We seek the pressure at which Al2CO (P-6m2) has a maximum zone-centre phonon frequency without LO shift of 812.6 cm⁻¹. A deviation of 2.0 cm⁻¹ is accepted. The maximum zone-centre phonon frequency without LO shift is calculated with LDA, using CP2K. Runs are possible at 0, 3, 6 and 9 GPa, and at no other setting.

The search starts at 0 GPa, which gives 774.8 cm⁻¹.

The value from the first run is too low. That run used the outermost setting, so nothing lies further in that direction. We therefore turn to 6 GPa, and obtain 799.7 cm⁻¹.

On a linear estimate, the target lies at about 9.1 GPa. The nearest setting we can use is 9 GPa. There the value is 812.5 cm⁻¹.

This lies within the tolerance of the target, so the search ends.